**Lattice parameter a of SrO (rock salt) as a function of share of Sr replaced by Mg**

Question: at which share of Sr replaced by Mg does the lattice parameter a of SrO (rock salt) reach 4.83 Å, within 0.03 Å? We answer this with PBEsol calculations in VASP. Runs are only possible at 0, 25, 50 and 75 %.

Run 1 is at 0 % and gives 5.13 Å. Run one sat at the edge of the available settings. The value it gave was too high. So the search can only move one way from here. Next up is 50 %, which gives 4.81 Å. The result falls within the tolerance. The search is done, with two runs in total. If exactly 4.83 Å is needed, interpolation points to about 46.9 %.